Among 11 crystals of four elements, one with a band gap of 3.25 eV, within 0.10 eV, is sought. Each candidate gets its own PBE calculation in CP2K.

Earlier calculations give the formation energy of every candidate:

<table>
<tr><th>candidate</th><th>formation energy (eV/atom)</th></tr>
<tr><td>YNbPb2O6 (Fm-3m)</td><td>-2.21</td></tr>
<tr><td>YRu2ReSi2 (Cmmm)</td><td>-0.47</td></tr>
<tr><td>SrHfMoO6 (F-43m)</td><td>-2.72</td></tr>
<tr><td>Zr2HfSiO8 (I-4m2)</td><td>-3.18</td></tr>
<tr><td>AlIn3P2N2 (Cm)</td><td>-0.17</td></tr>
<tr><td>ZrHfGe2O8 (Cm)</td><td>-2.45</td></tr>
<tr><td>Al2GaInNi4 (Pmmm)</td><td>-0.39</td></tr>
<tr><td>Sc6TaNbO14 (C2)</td><td>-3.26</td></tr>
<tr><td>TiAlCoAg (P4mm)</td><td>-0.25</td></tr>
<tr><td>LiGe2BiP4 (I-4)</td><td>-0.04</td></tr>
<tr><td>Y2ZrCdO6 (P2_1/c)</td><td>-2.91</td></tr>
</table>

Earlier results for crystals of four elements show that those with a higher formation energy mostly have a smaller band gap. This guides the choice. First candidate: Zr2HfSiO8, with a band gap of 4.20 eV. Since the value is too high, ZrHfGe2O8 is tried next for its higher formation energy of -2.45 eV/atom. It gives 3.29 eV. The search ends here, with this crystal as the answer.